Among 13 crystals of space group I4mm that contain gallium, we seek a crystal whose bulk modulus equals 57 GPa to within 2 GPa. Candidates are calculated one after the other with PET-OMat-S, using UPET.

The following table lists the candidates together with their formation energy, taken from earlier calculations.

| candidate | formation energy (eV/atom) |
|---|---|
| EuAl3Ga | −0.37 |
| CaGaNi2Si | −0.54 |
| LaGa3Rh | −0.70 |
| EuAlGa3 | −0.42 |
| EuGaNi2Si | −0.58 |
| Ce2GaSb4As | −0.57 |
| SrZn3Ga | −0.29 |
| BaZn3Ga | −0.26 |
| ScAlGaN3 | −1.01 |
| LaGaNi2Si | −0.66 |
| BaGa3Cu | −0.35 |
| NaLiGaH2 | −0.16 |
| CaZn3Ga | −0.29 |

In earlier results for crystals of space group I4mm that contain gallium, the formation energy and the bulk modulus mostly move in opposite directions, a higher formation energy corresponding to a lower bulk modulus. This trend directs the search. The first calculation, for LaGa3Rh, yields a bulk modulus of 78 GPa. The result exceeds the target. The next candidate is therefore EuGaNi2Si, whose formation energy is higher at −0.58 eV/atom. Its result is 91 GPa. The rule of thumb fails for EuGaNi2Si, whose result moved away from the target. Factors other than the formation energy evidently contribute, and further candidates are examined. Being above the target, the result points to a crystal with a higher formation energy. For EuAlGa3, with −0.42 eV/atom, the calculation gives 56 GPa. This is the crystal that was looked for, and the search stops here.